**Tuning the density of Zn3AsP (Cmme) by pressure**

The target was a density of 5.84 g/cm³ for Zn3AsP (Cmme), with a tolerance of 0.04 g/cm³, and the setting to find was the pressure. All runs used PBEsol in GPAW 26.7.0. Runs were possible at 0, 4, 8 and 16 GPa and at no other settings.

I started at 16 GPa, which gave 6.24 g/cm³.

With the result too high, I used the fact that pressure raises the density to pick the side of the next step. 8 GPa gave 5.84 g/cm³.

With that run inside the tolerance, the search was complete after two runs.